Cu3Ag3Sn2 (Pmm2): the biaxial strain in the (100) plane required for a given density

For Cu3Ag3Sn2 (Pmm2), the biaxial strain in the (100) plane was sought at which the density equals 9.708 g/cm³, within 0.006 g/cm³. The answer was obtained from PBEsol calculations in VASP. No runs can be made at settings other than -1.5, -1, -0.5 and 0 %.

A first run was made at 0 % and gave 9.667 g/cm³. Because the result so far was too low and stretching a crystal usually lowers its density, −0.5 % was chosen next. It gave 9.709 g/cm³. This agrees with the target of 9.708 g/cm³ within the tolerance. In total, two runs were made. An interpolation between the runs places exactly 9.708 g/cm³ at about −0.488 %.